### Screening crystals with the cubic perovskite structure for a target longitudinal speed of sound

PBEsol calculations in GPAW, done one candidate at a time, are used to find which of 12 crystals with the cubic perovskite structure has a longitudinal speed of sound within 0.10 km/s of 5.01 km/s. Earlier calculations provide the mean nearest-neighbour distance of all candidates, listed here.

```
candidate  mean nearest-neighbour distance (Å)
RbMgF3                                   2.200
NaTaO3                                   2.139
CsBiO3                                   2.341
BaLiH3                                   2.143
RbBiO3                                   2.300
ZrSnO3                                   2.231
TiBiO3                                   2.125
CsNbO3                                   2.217
CsGeCl3                                  2.814
KBiO3                                    2.274
TaAgO3                                   2.143
CsSrI3                                   3.433
```

Among crystals with the cubic perovskite structure, a larger mean nearest-neighbour distance has mostly gone with a lower longitudinal speed of sound in earlier results. This guides which candidate to try next.

The search begins with RbMgF3, for which the longitudinal speed of sound is 5.75 km/s.

This is too high, so we move to a crystal with a larger mean nearest-neighbour distance: CsBiO3, with 2.341 Å. It gives 4.74 km/s.

We next take RbBiO3, whose mean nearest-neighbour distance of 2.300 Å is closest to the linear estimate of 2.303 Å from the last two results. It gives 5.11 km/s.

With this result inside the tolerance, the search stops here, after three runs.